**Searching films with (10-10) faces for a given work function**

Using PBEsol in VASP, I calculate the work function of one candidate at a time until one of 8 films with (10-10) faces reaches 4.32 eV, within 0.02 eV. I start from the mean nearest-neighbour distance of each candidate, known from earlier calculations:

| candidate | crystal structure | film | mean nearest-neighbour distance (Å) |
|---|---|---|---|
| CoCuSn2(10-10) | P-3m1 | 10.3 Å | 2.5193 |
| Re2N(10-10) | P6_3/mmc | 7.4 Å | 2.1117 |
| LaZnPd2(10-10) | P6_3/mmc | 3.8 Å | 2.5908 |
| Al2CuIr(10-10) | P6_3mc | 7.2 Å | 2.4672 |
| InCuAuSn(10-10) | – | 7 Å, In at the surface | 2.6273 |
| NiCuSb2(10-10) | P-3m1 | 10.5 Å | 2.5185 |
| ZrTi2N3(10-10) | P-3m1 | 5.3 Å | 1.9450 |
| AlNi(10-10) | R-3m | 4.7 Å | 2.3812 |

Earlier results on films with (10-10) faces link a larger mean nearest-neighbour distance to a smaller work function in most cases, and I rely on that when picking candidates.

1. For AlNi(10-10), the first crystal I calculate, the result is 4.41 eV.
2. Since the value is too high, I choose a crystal with a larger mean nearest-neighbour distance, namely Al2CuIr(10-10) at 2.4672 Å. Its result is 4.33 eV.

That matches the target of 4.32 eV, and I stop after two runs.